Finding the pressure that gives MoH3F3 (R3m) a target minimum direct gap

The task is to find the pressure at which MoH3F3 (R3m) has a minimum direct gap of 3.509 eV, to within 0.005 eV. The calculations use rMS-RPBEl in VASP. Before these calculations, the structures had been relaxed with HSE06+D3, which is not the method used for the values here. We can only run the calculation at the following settings: 0, 4, 8 and 12 GPa.

We begin with 0 GPa, which gives 3.461 eV. With the first run at one end of the range giving too low a value, the search can only continue toward the other end. The next step is 4 GPa, which yields 3.510 eV.

With this, we are within the tolerance of the target, and no further runs are needed. By interpolation, the setting for exactly 3.509 eV is about 3.92 GPa.